At what thickness of a film with (0001) faces does the band gap of K3Sb (P6_3/mmc) come to 0.550 eV, within 0.005 eV? To find out, calculations were run with PBEsol in VASP. Calculations are available only at the settings 5.3, 10.7, 16 and 21.4 Å.

The first run, at 5.3 Å, gives 0.562 eV. First run: extreme setting, value too high. Only the settings on one side remain, so 10.7 Å comes next. Result: 0.549 eV. This meets the target of 0.550 eV within the tolerance, and the search concludes after two runs.